Goal: a volume per atom of 11.538 Å³ (tolerance 0.007 Å³) for Si7GeC6 (Imm2), by adjusting the strain along [001] under uniaxial stress. Method: PET-OMat-S in UPET 0.3.1. The available settings are limited to -0.8, 0, +0.8 and +1.6 %, and I have no runs at any other value.

Starting point: 0 %, result 11.586 Å³. So far the result is too high. It is known that stretching a crystal usually gives it more volume. On that basis I continued with -0.8 %, which gave 11.539 Å³. The result lies within the tolerance of the target, so no further runs are needed.